The aim is to find the thickness of a film with (010) faces at which the surface energy of Al3Ni (C2/m) reaches 1.339 J/m², to within 0.007 J/m². This is answered with PBEsol calculations in Quantum ESPRESSO. The set of permitted settings is limited to 4.2, 5.6, 6.9 and 8.3 Å, and any run must use one of these.

The search begins at 4.2 Å, where the value is 1.444 J/m². Next is 5.6 Å, which gives 1.390 J/m². It was chosen because the first run, at an extreme of the range, gave a value above the target, so only one side of the range was left to search.

Continuing in the same direction, since the last step did not go far enough, a run at 6.9 Å gives 1.339 J/m². That lies within tolerance of the target of 1.339 J/m², and the search stops after three runs.